Search among crystals that contain lithium for a given formation energy

Which of the 10 crystals that contain lithium has a formation energy of −0.4537 eV/atom, within 0.0600 eV/atom, is found by calculating candidates in turn with PBEsol+D3 in SIESTA 5.4.2. For each candidate, the mean nearest-neighbour distance is already available from previous calculations:

```
candidate	mean nearest-neighbour distance (Å)
CsLiSO4 (P6_3)	1.7882
LiAsBr4 (C2/m)	2.6595
LiHgAs (half-Heusler)	2.6961
LiZnAs (half-Heusler)	2.5220
BaLi2MgAs2O8 (P-3)	1.8598
Li6HS2I (C2)	2.1664
Li2Ag2I2O (I4/mmm)	2.2867
LiBiO3 (R-3c)	1.9426
LiCdAs (half-Heusler)	2.6811
Li2Se (antifluorite)	2.5515
```

Earlier results for crystals that contain lithium show that those with a larger mean nearest-neighbour distance mostly have a higher formation energy. This guides the choice of the next candidate.

The first candidate is BaLi2MgAs2O8. Its formation energy comes out at −2.1423 eV/atom. Too low. Next is a crystal with a larger mean nearest-neighbour distance, namely LiHgAs (2.6961 Å), which gives −0.3882 eV/atom. Fitting a straight line to the last two results gives a mean nearest-neighbour distance of roughly 2.6649 Å. Of those left, LiAsBr4 (2.6595 Å) is nearest, and its value is −1.1728 eV/atom. The last result is too low, so the next candidate has a larger mean nearest-neighbour distance: LiCdAs, with 2.6811 Å. It gives −0.4852 eV/atom. The result is within the tolerance, so this is the crystal that was looked for.